### GaN (wurtzite): finding the share of Ga replaced by Al that gives a chosen mean nearest-neighbour distance

Goal: find the share of Ga replaced by Al at which GaN (wurtzite) has a mean nearest-neighbour distance of 1.9338 Å (±0.0040 Å). All runs used r2SCAN in GPAW 26.7.0. Runs are only available at 0, 16.7, 50, 83.3 and 100 %.

I started at 50 % and got 1.9067 Å. Too low. With one point the direction is unclear, so a second run at 0 % gives 1.9640 Å. A straight line through the last two runs reaches the target at about 26 %. The nearest available setting is 16.7 %, which gives 1.9321 Å. This is within the tolerance, and the search is done.